The aim is to identify, among 10 crystals that contain niobium, a crystal whose longitudinal speed of sound is 7.790 km/s within 0.100 km/s. Calculations with MACE-MPA-0 in MACE 0.3.16 are performed on one candidate at a time.

Each candidate's mean atomic mass has been determined previously and is shown below.

```
candidate	mean atomic mass (u)
TiNbO4 (P-42_1m)	34
TiNbN2 (P3m1)	42
Ta2Nb4O15 (Cm)	46
Zr3NbW2N6 (Cm)	68
NbWSi4 (P4/mmm)	65
ZrNbWN3 (I4mm)	68
Sc2NbO5 (Cmc2_1)	33
TaNb4N5 (P-6m2)	62
ZrNbMo2 (Heusler)	94
Ta3NbRu4 (I4/mmm)	130
```

Among crystals that contain niobium, previous calculations indicate that a higher mean atomic mass generally accompanies a lower longitudinal speed of sound. The search is directed accordingly. The search begins with TaNb4N5, for which the calculation gives 8.217 km/s. Since the value exceeds the target, the search turns to a crystal with a higher mean atomic mass, namely Zr3NbW2N6 (68 u). The result is 6.412 km/s. A straight line through the last two results places the target at a mean atomic mass of about 63 u. Among the remaining candidates, NbWSi4 comes nearest, with 65 u, and gives 7.715 km/s. This crystal thus satisfies the condition of the search, which ends here.